## Targeting a given mean nearest-neighbour distance within crystals of space group I4/mmm that contain oxygen

The question is which of 13 crystals of space group I4/mmm that contain oxygen has a mean nearest-neighbour distance of 2.16 Å, within 0.02 Å. The mean nearest-neighbour distance is calculated with PBEsol in VASP, one candidate at a time. Each candidate comes with a known mean atomic mass, listed here.

| candidate | mean atomic mass (u) |
|---|---|
| Ge5Se4O | 69.5 |
| Li2Ag2I2O | 71.3 |
| HfSn2O6 | 56.9 |
| Ba4Bi2O | 140.5 |
| La2ZnO4 | 58.2 |
| K2NiO2 | 33.8 |
| Sr2IrS2O2 | 66.2 |
| La2FeO4 | 56.8 |
| Nd2ZnO4 | 59.7 |
| Pr2CuO4 | 58.5 |
| K2Na2I2O | 56.3 |
| Li3TaO4 | 33.2 |
| Ba2CaTi4PbO12 | 45.3 |

Among crystals of space group I4/mmm that contain oxygen, a higher mean atomic mass mostly goes with a larger mean nearest-neighbour distance, according to earlier results. The search uses this trend to pick the next candidate. First, Ba4Bi2O is calculated, giving a mean nearest-neighbour distance of 3.03 Å. With the result above the target, the search moves to a lower mean atomic mass and takes La2ZnO4 (58.2 u), which gives 2.13 Å. A straight line through the last two results puts the target at a mean atomic mass of about 60.9 u. Of the remaining candidates, Nd2ZnO4 comes nearest with 59.7 u and gives 2.17 Å. The target of 2.16 Å is met by Nd2ZnO4, at 2.17 Å, after three runs.